Selection of a crystal with a target change in volume per atom from platinum-doped crystals

The question addressed here is which of 8 platinum-doped crystals has a change in volume per atom of 0.756 %, within 0.070 %. The change in volume per atom is calculated with GFN1-xTB in tblite 0.8.0, one candidate at a time. The following table lists the distance to the site's neighbours of the candidates, taken from earlier calculations.

| candidate | crystal structure | defect | mean distance to neighbours (Å) |
|---|---|---|---|
| Ru | hcp | Pt-doped, cell of 36 atoms | 2.7588 |
| CoSi | P2_13 | Pt-doped, cell of 32 atoms | 2.6635 |
| Rh | fcc | Pt-doped, cell of 27 atoms | 2.7561 |
| TiN | rock salt | Pt-doped, cell of 54 atoms | 2.4488 |
| Nb | bcc | Pt-doped, cell of 32 atoms | 2.8625 |
| Ti2CuS4 | spinel | Pt-doped, cell of 28 atoms | 2.5189 |
| Ag | P6_3/mmc | Pt-doped, cell of 36 atoms | 2.9720 |
| Ti | hcp | Pt-doped, cell of 36 atoms | 2.9314 |

Within platinum-doped crystals, earlier results show a smaller change in volume per atom mostly accompanying a larger distance to the site's neighbours, which guides the selection. The first candidate is Pt-doped Rh, whose change in volume per atom comes out as 0.982 %. With the value too high, Pt-doped Ru is chosen next for its larger distance to the site's neighbours of 2.7588 Å. Its result is 0.769 %. The search is complete, since this crystal meets the target, 0.756 %.